A search is made among 8 films that contain sodium for an ionisation energy of 4.8 eV, within 0.1 eV. One candidate at a time is calculated, with PBEsol in GPAW 26.7.0.

Values of band gap from earlier calculations are given for each candidate in the table below.

\begin{tabular}{lrrr}
\hline
candidate & crystal structure & film & band gap (eV) \\
\hline
NaHS(010) & P2\_1/m & 9.0 Å & 3.1 \\
NaSbTe2(11-20) & R-3m & 10.9 Å & 0.5 \\
Na2Zn2S3(010) & P2\_1/c & 3.5 Å & 2.6 \\
NaHO(110) & P2\_1/m & 9.4 Å & 2.9 \\
NaCo2AgO4(010) & C2/m & 5.7 Å & 0.2 \\
Na3Li2I5(110) & – & 11 Å, Li at the surface & 3.2 \\
NaBeAs(11-20) & P6\_3/mmc & 3.8 Å & 1.6 \\
KNa2I3(001) & – & 10 Å, Na at the surface & 3.5 \\
\hline
\end{tabular}

Previous results for films that contain sodium indicate that a larger band gap mostly comes with a higher ionisation energy. Candidates were chosen with this in mind. The search starts with NaHS(010), for which an ionisation energy of 5.4 eV is obtained. Above target, so the next candidate has a smaller band gap: Na2Zn2S3(010) at 2.6 eV, giving 4.8 eV. With this, a crystal matching the target of 4.8 eV is identified. The search ends here.